# Dependence of the density of Al8Ni2CuAgPt4 (Imm2) on biaxial strain in the (001) plane

The question addressed here is at which biaxial strain in the (001) plane the density of Al8Ni2CuAgPt4 (Imm2) reaches 9.27 g/cm³, within 0.01 g/cm³. It is answered by PBE calculations in the unnamed plane-wave code. Runs can be performed at 0, +1, +2 and +3 % and at no other settings.

The first run, at 0 %, gives 9.43 g/cm³.

The current value is too high. It is known that stretching a crystal usually lowers its density. The search therefore moves to +1 %, which yields 9.39 g/cm³.

The last step was in the correct direction but too small. A further step to +3 % yields 9.27 g/cm³.

Since this is within the tolerance, the search terminates here, having required three runs.

The following table collects all runs described above, in chronological order.

| strain (%) | density (g/cm³) |
|---|---|
| 0 | 9.43 |
| 1 | 9.39 |
| 3 | 9.27 |